## A search of crystals of four elements by elastic constant C13

Among 16 crystals of four elements, I searched for one with an elastic constant C13 of 28 GPa, within 5 GPa. The calculations used SevenNet-l3i5 in SevenNet 0.13.0, one candidate per run.

Here is the volume per atom of each candidate, taken from earlier calculations.

| candidate | structure | volume per atom (Å³) |
|---|---|---|
| Sc2CdSnO6 | P-6m2 | 13.6 |
| NbSnPb2O6 | P4/mmm | 14.0 |
| HgGeSnO | R3m | 24.6 |
| Hf2SiGe3N8 | R-3m | 11.2 |
| ZnCd2CuO4 | P3m1 | 14.4 |
| Hf2NbMoN4 | I-4m2 | 11.3 |
| MgZn3GeO6 | R3m | 11.7 |
| HgSnPb4S6 | P-3m1 | 25.8 |
| Eu2Sc2As2C | P-6m2 | 23.8 |
| K2Pb2CS | P3m1 | 28.2 |
| TiSiSn2O8 | I-4m2 | 11.7 |
| Zr3Cu3PdSi2 | P-62m | 16.0 |
| ZnCd5Se3S3 | P3m1 | 27.0 |
| Y2AlGaO6 | P-6m2 | 12.5 |
| MgHf2ZnO6 | R3 | 11.8 |
| GaInBiAs | P3m1 | 32.0 |

Earlier results tell us something about crystals of four elements. When the volume per atom is larger, the elastic constant C13 is mostly lower. I relied on that.

1. I started with ZnCd2CuO4, which gives 89 GPa.
2. The result is above the target. I moved to a crystal with a larger volume per atom, Eu2Sc2As2C with 23.8 Å³. It comes out at 43 GPa.
3. From the last two runs, a linear estimate gives a volume per atom of roughly 26.9 Å³. ZnCd5Se3S3 has 27.0 Å³, the nearest of those left. The result is 36 GPa.
4. A straight line through the last two points suggests a volume per atom of about 30.7 Å³. So I took GaInBiAs, at 32.0 Å³, the closest remaining match. That gives 30 GPa.

That settles it, after four runs in total.